The question considered here is which share of In replaced by Pd brings the density of In2Au (antifluorite) to 11.069 g/cm³, to within 0.100 g/cm³. It is answered by calculations in VASP with rSCAN. Runs were possible at 0, 12.5, 50, 87.5 and 100 % only, and the discussion below is confined to these settings.

The search begins at 87.5 %, where the result is 11.730 g/cm³.

The value lies above the target. To establish the direction of the dependence, the calculation is repeated at 12.5 %, where the result is 10.238 g/cm³.

Linear estimation from the two latest runs suggests a setting of about 54 %. The nearest available choice, 50 %, is calculated next and yields 11.106 g/cm³.

As this value is within the tolerance of the target, the search is concluded, having required three runs in total.